**Searching among films with (001) faces for a given net spin moment per atom**

We are given 8 films with (001) faces and wish to find one whose net spin moment per atom lies within 0.040 μB of 1.762 μB. The net spin moment per atom is computed for a single candidate at a time, with LDA (VWN) in FLEUR. All geometries were taken from earlier relaxations with PBE. We begin with the density of states near the Fermi level of each candidate, known from previous calculations and set out below.

| candidate | crystal structure | film | DOS within 0.2 eV of the Fermi level (states/eV per atom) |
|---|---|---|---|
| MnFeO2(001) | I4_1/amd | 8.9 Å | 0.7 |
| Fe(001) | – | 9 Å, Fe at the surface | 1.0 |
| Fe3Cu2(001) | – | 9 Å, Cu at the surface | 1.0 |
| MnFe2CoNi2(001) | P2/m | 6.1 Å | 0.9 |
| MnCu5(001) | P2/m | 6.3 Å | 0.5 |
| Fe4Co(001) | I4/mmm | 21.4 Å | 1.0 |
| Fe2CoRh(001) | Cmcm | 8.3 Å | 0.8 |
| Fe3Co2(001) | – | 9 Å, Co at the surface | 1.5 |

Previous results for films with (001) faces suggest that a higher density of states near the Fermi level generally accompanies a larger net spin moment per atom. The choice of candidate is guided by this.

The first candidate is MnCu5(001), whose net spin moment per atom comes out at 0.636 μB.

The result is below the target. The next candidate should have a higher density of states near the Fermi level, and Fe(001), at 1.0 states/eV per atom, gives 2.531 μB.

Drawing a straight line through the two most recent results, we expect the target near a density of states near the Fermi level of 0.8 states/eV per atom. The closest remaining candidate is Fe2CoRh(001), at 0.8 states/eV per atom, which yields 2.137 μB.

The straight line through the last pair of results reaches the target at a density of states near the Fermi level of about 0.6 states/eV per atom. We therefore take MnFeO2(001), whose density of states near the Fermi level is 0.7 states/eV per atom, and find 2.113 μB.

After four runs, the position is as follows. The search rule and the values already obtained place the wanted density of states near the Fermi level between 0.5 states/eV per atom and 0.7 states/eV per atom, yet no remaining candidate lies within those limits. The nearest we came was MnFeO2(001), with 2.113 μB.